A crystal with the wanted minimum direct gap among crystals that contain tin

Which of the 11 crystals that contain tin has a minimum direct gap of 0.6 eV, give or take 0.1 eV? I checked one candidate at a time with PBE calculations in GPAW. Here is the formation energy for each candidate, taken from earlier calculations:

| candidate | structure | formation energy (eV/atom) |
|---|---|---|
| BaCa2Sn3O9 | P4/mmm | -2.0968 |
| SrSn2PbO6 | P4/mmm | -1.7499 |
| BaZrSnPbO6 | F-43m | -2.3353 |
| CdSn2O5 | Cmcm | -1.4433 |
| HfSn3C4 | P-43m | 0.5268 |
| TiSnPb2O6 | I4/m | -1.8085 |
| SrSn2PbO6 | Fm-3m | -1.7515 |
| GeSnTeS | Cm | -0.2346 |
| SnPb2TeS2 | P3m1 | -0.4382 |
| Cu2SnO3 | Cc | -0.7416 |
| CaSnO2 | R3m | -1.8913 |

Earlier results for crystals that contain tin show that those with a higher formation energy mostly have a smaller minimum direct gap, so I used that to guide the choice.

First up was CaSnO2, with a result of 2.4 eV.

To bring the value down, I chose GeSnTeS, with a higher formation energy of -0.2346 eV/atom, and it gave 0.4 eV.

The last two results, joined by a straight line, point to a formation energy of about -0.4003 eV/atom. Among those left, SnPb2TeS2 is closest with -0.4382 eV/atom. Its result was 0.3 eV.

Against the rule of thumb, SnPb2TeS2 took the result further from the target, which shows that the formation energy isn't all that matters. To bring the value up, I chose Cu2SnO3, with a lower formation energy of -0.7416 eV/atom, and it gave 0.4 eV.

Going by a straight line through the last two results, a formation energy of about -1.3484 eV/atom should hit the target. That made CdSn2O5, with -1.4433 eV/atom, the next choice, and it gave 0.5 eV.

That matches the target of 0.6 eV, so the search among the crystals ended here after five runs.